**Setting the density of GaNi5P (P4/mmm) by varying the biaxial strain in the (100) plane**

At which biaxial strain in the (100) plane does the density of GaNi5P (P4/mmm) reach 8.24 g/cm³, within 0.01 g/cm³? Calculations with PBEsol in the unnamed plane-wave code answer this. Runs can only be done at -1.6, -0.8, 0, +0.8 and +1.6 %. Nothing in between is available.

The search begins at 0 %, with a result of 8.37 g/cm³.

We know that stretching a crystal usually lowers its density. With the value so far too high, the next setting to try is +0.8 %. It gives 8.31 g/cm³.

A straight line through the last two runs reaches the target at about +1.73 %. The nearest available setting is +1.6 %, which gives 8.24 g/cm³.

This meets the tolerance, which ends the search after three runs.